At which biaxial strain in the (100) plane does the band gap of LuYO3 (Pnma) reach 4.8 eV, within 0.1 eV? We answer this with r2SCAN calculations in VASP 6.6.1. The available runs cover -1.5, 0, +1.5 and +3 % and no other settings.

Starting at 0 %, the calculation gives 5.0 eV. This is too high, and one run does not show which way to move, so the second run goes to -1.5 %. It gives 5.1 eV. A straight line through the two latest results meets the target near +3.0 %, so the next run uses +3 % and returns 4.5 eV. With the target bracketed by 0 % and +3 %, the next setting is +1.5 %, which gives 4.8 eV. This lies within the tolerance of the target, so the search ends here.